### Adjusting the share of Hg replaced by Cd to bring HgTe (wurtzite) to a target density

Search for the share of Hg replaced by Cd that brings the density of HgTe (wurtzite) to 8.03 g/cm³, within 0.10 g/cm³, using Stillinger-Weber calculations in LAMMPS 22 Jul 2025. Calculations are limited to the settings 0, 16.7, 66.7, 83.3 and 100 %.

Began at 100 % and got 5.87 g/cm³. A value below the target at the end of the range leaves only one direction open. The run with 66.7 % comes next and gives 6.60 g/cm³.

The last two runs, joined by a straight line, meet the target at roughly 1 %. Using 0 %, the nearest available, gives 8.09 g/cm³. This is close enough to 8.03 g/cm³, so the search ends here, after three runs.